# Finding the share of Si replaced by Ge that gives SiC (zinc blende) a target Debye temperature

The task is to find the share of Si replaced by Ge at which SiC (zinc blende) has a Debye temperature of 798 K, to within 20 K. The calculations use MACE-MPA-0+D3(BJ) in MACE 0.3.16. Keep in mind that runs are possible only at 0, 25, 50, 75 and 100 %.

The first run, at 0 %, gives 1067 K. The first run used a setting at one end of the range, and its value came out too high. That leaves only settings on one side, so the next run uses 50 %, which gives 786 K. This is close enough to 798 K, so the search is complete after two runs.